Here is our question. At which share of Al replaced by Ga does the lattice parameter a of LiAlO2 (P3m1) reach 3.1239 Å, within 0.0050 Å? We answer it with PBE calculations in ABINIT 10.8.3. Only the following settings can be chosen for a run: 0, 33.3, 66.7 and 100 %.

First we try 33.3 %. We obtain 3.0935 Å. We are too low. A single run cannot show the right direction. The second run, at 100 %, gives 3.1596 Å. A straight line through the two latest points crosses the target at roughly 64 %. So we go to 66.7 %, the nearest setting. This gives 3.1259 Å. That is what we wanted. The target of 3.1239 Å is reached within the tolerance, and the search ends after three runs.